At what biaxial strain in the (0001) plane does the volume per atom of MgZnO2 (P3m1) come to 12.19 Å³, within 0.01 Å³? This is answered by calculations with PET-OMat-S+D3(BJ), carried out in UPET 0.3.1. The settings covered by the runs are 0, +0.8, +1.6 and +2.4 %. No other settings can be checked with this data.

The first setting tried is 0 %, and the result is 12.01 Å³. The value so far is too low. Since stretching a crystal usually gives it more volume, the next run uses +1.6 %, which gives 12.15 Å³.

From a straight line through the last two points, the target lies at about +2.06 %. The run at +2.4 %, which is closest to that, gives 12.19 Å³. Since this falls within the tolerance, the search is complete.